Calculations with PBE in VASP are carried out at several settings of strain along [010] under uniaxial stress in order to determine where the density of TaAlO4 (C2/m) reaches 6.182 g/cm³, within 0.007 g/cm³. The set of admissible settings is restricted to 0, +1.5, +3 and +4.5 %.

At 0 %, the starting point, the calculation returns 6.224 g/cm³.

With the value too high, the relation that stretching a crystal usually lowers its density determines the side on which to continue. The run at +1.5 % returns 6.179 g/cm³.

The result matches the target within the tolerance, and the workflow stops after two runs.

The setting at which the value would equal 6.182 g/cm³ exactly is, by interpolation, about +1.40 %.